Among 12 crystals that contain arsenic, the one with a minimum optical phonon frequency of 177 cm⁻¹ is to be found, to within 4 cm⁻¹. The candidates are calculated one at a time in the unnamed code with r2SCAN. The volume per atom of each candidate is known from earlier calculations and is listed in the following table.

```
candidate,volume per atom (Å³)
Ga3SbAs2 (P3m1),24.8
GaIn2SbAs2 (P-3m1),23.3
CdPbAs2 (I-42d),30.0
Ga3AlAs4 (P3m1),22.8
SrCa2As2 (P-3m1),30.6
MoAs (P6_3/mmc),16.2
Al4Sb3As (R3m),27.8
GaIn2AsN2 (Imm2),17.5
B4SbAsP2 (Cm),13.7
Ga5Sb3As2 (Imm2),26.3
Al3InAs4 (P-43m),24.1
Mo2AsN (P-6m2),12.9
```

Among crystals that contain arsenic, a larger volume per atom has mostly been found together with a lower minimum optical phonon frequency in earlier results. The search is guided by this rule.

To begin with, the minimum optical phonon frequency of Ga3SbAs2 is calculated. It is 48 cm⁻¹.

The value is too low. The next candidate is therefore Mo2AsN, whose volume per atom of 12.9 Å³ is smaller, and 176 cm⁻¹ is found for it.

The target, 177 cm⁻¹, is met within the tolerance, so the search ends with this crystal after two runs.